We seek the biaxial strain in the (0001) plane at which HfSnS4 (P-3m1) attains a mean nearest-neighbour distance of 2.5511 Å to within 0.0010 Å, determining it through PBE+D3(BJ) calculations in VASP. Calculations are available only at -0.8, 0, +0.8 and +1.6 %, so the answer has to be drawn from these settings.

The first run, at +1.6 %, gives 2.5718 Å. The result so far was too high, and since stretching a crystal usually moves its atoms apart, the next run used +0.8 %, which gave 2.5647 Å. A linear estimate based on the two latest runs gives roughly -0.73 %, and the calculation at the closest available setting, -0.8 %, returns 2.5506 Å. This lies within the tolerance, and the search ended there.